The aim is to find, among 10 crystals with the wurtzite structure, a crystal whose effective hole mass is 0.21 mₑ within 0.02 mₑ. We calculate one candidate after another, using LAK in VASP.

Before starting, we gather the minimum direct gaps of the candidates from earlier calculations, as shown in the table below.

```
candidate  minimum direct gap (eV)
MgS                          4.588
AlSb                         1.445
CdSe                         1.263
MgTe                         3.224
AlN                          5.357
GaP                          2.113
InP                          1.383
AlP                          3.278
GaN                          2.502
AlAs                         2.492
```

To choose the next candidate, we rely on a trend seen in earlier results for crystals with the wurtzite structure: a larger minimum direct gap mostly comes with a larger effective hole mass.

For the first candidate, GaP, the calculation gives 0.30 mₑ.

That is too high, so next comes a crystal with a smaller minimum direct gap: AlSb, whose minimum direct gap is 1.445 eV. It gives 0.22 mₑ.

This crystal meets the target of 0.21 mₑ within the tolerance, which ends the search after two runs.